Determination of the biaxial strain in the (0001) plane that yields a target density in TiTaAl2 (P3m1)

Using VASP at the PBE level, we search for the biaxial strain in the (0001) plane at which the density of TiTaAl2 (P3m1) equals 7.08 g/cm³ within 0.02 g/cm³. Runs could be performed exclusively at -2.4, -1.2, 0, +1.2 and +2.4 %, and no intermediate settings were considered.

The search starts at −1.2 % and returns 6.96 g/cm³.

The value obtained so far is too low. Since stretching a crystal usually lowers its density, the next run used −2.4 %, which gave 7.08 g/cm³.

The result agrees with the target of 7.08 g/cm³ within the tolerance, which concludes the search.